# Share of F replaced by Cl and the volume per atom of BiF3 (ReO3 type)

We search for the share of F replaced by Cl that brings the volume per atom of BiF3 (ReO3 type) to 27.492 Å³ within 0.800 Å³, using PET-MAD-S 1.6 in UPET. The setup permits calculations at 0, 33.3, 66.7, 83.3 and 100 % and at no other settings.

A first calculation at 83.3 % returns 36.071 Å³. With the value too high and only one run done, we test 100 % to find the direction. It returns 39.376 Å³. From the last two runs, a linear estimate gives about 40 %. The closest setting is 33.3 %, and it gives 27.709 Å³. The result lies within the tolerance, which ends the search after three runs.

The table below gives the full sequence of runs, in the order in which we made them.

| share replaced (%) | volume per atom (Å³) |
|---|---|
| 83.3 | 36.071 |
| 100 | 39.376 |
| 33.3 | 27.709 |